The question for In5Sb2As3 (Cm) is at which share of In replaced by Al its formation energy reaches -0.0793 eV/atom, within 0.0070 eV/atom. We answer it with PBEsol+D3(BJ) calculations in SIESTA 5.4.2. Runs exist for 0, 20, 60, 80 and 100 % and for no other settings, so the question has to be answered on this grid.

The first run, at 60 %, gives -0.1553 eV/atom.

The result is too low, but from one point we cannot yet see the direction. A second run at 100 % gives -0.2246 eV/atom.

A linear estimate based on the last two runs places the target at roughly 16 %. At 20 %, the closest setting we can use, the result is -0.1050 eV/atom.

A straight line through the last two runs reaches the target at about 3 %. The nearest setting available is 0 %, which gives -0.0797 eV/atom.

This is within the tolerance of the target, so the search ends here.